### Finding the share of Ge replaced by Sn that gives SiGe3S8 (C2) a desired mean nearest-neighbour distance

The aim here is to find the share of Ge replaced by Sn at which SiGe3S8 (C2) has a mean nearest-neighbour distance of 2.2018 Å to within 0.0050 Å. We address this with PBE in GPAW. Runs are available at 0, 33.3, 66.7 and 100 % and at no other settings.

Our first calculation was done at 100 %. It yields 2.3015 Å. Because the first run was already at a limit of the range and came out too high, the remaining choices all fall on one side. 33.3 % was next in line and produced 2.2200 Å. The last step went the right way but not far enough, so we continued to 0 %. This gives 2.2007 Å. This meets the target of 2.2018 Å within the tolerance, which concludes the search.